**Matching a required substitution energy within antimony-doped crystals**

The substitution energy of 9 antimony-doped crystals is calculated one candidate at a time, with SevenNet-l3i5 in SevenNet, until one reaches 1.24 eV within 0.10 eV. The change in volume per atom of each candidate, known from earlier calculations, is listed below.

```
candidate   crystal structure                      defect  change in volume (%)
Si4GeSn3                   Cm  Sb-doped, cell of 32 atoms                  1.55
GeSn              zinc blende  Sb-doped, cell of 32 atoms                  0.44
MoSi4C5                  P3m1  Sb-doped, cell of 40 atoms                  2.41
InAuTe2                   R3m  Sb-doped, cell of 28 atoms                 -0.35
CaIn2Si2                 Cmm2  Sb-doped, cell of 30 atoms                  1.26
ZrHfSi2O8               I-4m2  Sb-doped, cell of 36 atoms                  3.06
Li2GePbSe4                I-4  Sb-doped, cell of 32 atoms                 -0.06
Nb5Si3               P6_3/mcm  Sb-doped, cell of 32 atoms                  2.01
BP                   wurtzite  Sb-doped, cell of 72 atoms                  1.16
```

For antimony-doped crystals, earlier results link a larger change in volume per atom to a higher substitution energy in most cases. The choice follows this rule. For Sb-doped MoSi4C5, the first candidate, the substitution energy is 2.95 eV. This is too high, so the next candidate has a smaller change in volume per atom: Sb-doped Si4GeSn3, with 1.55 %. It gives 0.57 eV. Drawing a straight line through the two most recent results points to a change in volume per atom of roughly 1.79 %. Among the candidates left, Sb-doped Nb5Si3 lies closest, at 2.01 %, and its calculation returned 1.21 eV. With 1.21 eV, Sb-doped Nb5Si3 meets the target.